Here we search for one setting. What shear strain between [110] and [001] brings the mean nearest-neighbour distance of Ba4Zr2SnPbO12 (I4/mmm) to 2.247 Å? We accept any result within 0.001 Å. The runs use VASP with PBEsol. We can only run the calculation at a fixed set of settings. These are 0, +1.12, +2.25 and +3.38 %.

We start at 0 %. The result is 2.250 Å. We started at the extreme setting. The value was too high. So we can only move in one direction, and +1.12 % comes next. It gives 2.247 Å. This is close enough to the target of 2.247 Å. We stop here.